Which of 9 crystals that contain ruthenium has a net spin moment per atom of 0.88 μB, within 0.01 μB? To find out, we calculate the net spin moment per atom of one candidate after another with LDA in Quantum ESPRESSO 7.5. These calculations start from structures that had previously been relaxed with r2SCAN. The following table lists the density of states near the Fermi level of each candidate, taken from earlier calculations.

| candidate | DOS within 0.2 eV of the Fermi level (states/eV per atom) |
|---|---|
| Hf2Ru3N5 (I4/mmm) | 0.67 |
| Sr2NbRuO6 (P4/mmm) | 0.33 |
| CoRu (CsCl type) | 2.10 |
| Sr2ZrRuO6 (I4/m) | 0.31 |
| CoPt2RuSi4 (Pm) | 0.29 |
| Ba2NbRuO6 (P4/mmm) | 0.42 |
| Ba2HfRuO6 (P4/mmm) | 0.46 |
| RuBiO3 (cubic perovskite) | 0.83 |
| Ba2TaRuO6 (P4/mmm) | 0.44 |

Earlier results for crystals that contain ruthenium show that those with a higher density of states near the Fermi level mostly have a larger net spin moment per atom. This guides the choice of the next candidate.

1. Starting with Sr2ZrRuO6, we obtain a net spin moment per atom of 0.19 μB.
2. The result lies below the target. We therefore move to a higher density of states near the Fermi level and calculate CoRu (2.10 states/eV per atom), which yields 0.88 μB.

This crystal therefore meets the requirement, which completes the search.